**Search over strain along [010] under uniaxial stress for a prescribed volume per atom of TaNi3 (Pmmn)**

The aim is to find the strain along [010] under uniaxial stress at which the volume per atom of TaNi3 (Pmmn) reaches 12.304 Å³, within 0.010 Å³. This is determined by calculations with PBE in VASP. The set of admissible settings is restricted to -3.6, -2.4, -1.2 and 0 %.

An initial calculation at -3.6 % yields 12.162 Å³. At this stage the result is too low. It is known that stretching a crystal usually gives it more volume. The search therefore moves to -1.2 %, where the calculated value is 12.301 Å³. As this lies within the tolerance, the search terminates here.